## The band gap across crystals of four elements and the search for a target value

Among 11 crystals of four elements, we look for a band gap of 3.92 eV, within 0.10 eV, and run G0W0@PBEsol in VASP 6.6.1 on one candidate at a time. The crystal structures stem from an earlier PBEsol relaxation. For every candidate, we know the mean atomic mass in advance, as the table shows.

```
candidate    structure  mean atomic mass (u)
YAl2InO6           R32                  35.4
Sc2GaInO6        P-6m2                  37.0
SrZrTeO2        P4/mmm                  67.7
Hf3TiNi4Si4      P-43m                  77.5
LaTiAgO4          I4mm                  51.2
ZrTi2GeO8         Cmm2                  32.3
Sr2HfTiO6       P4/mmm                  49.8
Li3SbTe3S          R3m                  69.7
GaInBi2O6        P-6m2                  69.8
Sr2ZrTiO6         P4mm                  41.0
AlGaIn2N4           Pm                  47.8
```

The choice follows a trend in earlier results for crystals of four elements: a higher mean atomic mass usually comes with a smaller band gap.

The first candidate is SrZrTeO2, and its band gap comes out as 2.27 eV.

The value falls short, so we move to AlGaIn2N4, with a lower mean atomic mass of 47.8 u. It returns 1.42 eV.

Against expectation from the mean atomic mass, the value for AlGaIn2N4 lies further from the target. We carry on with the search. Since the value lies below the target, we choose a lower mean atomic mass and calculate YAl2InO6 (35.4 u), which gives 3.96 eV.

That matches the target of 3.92 eV, and the search stops after three runs.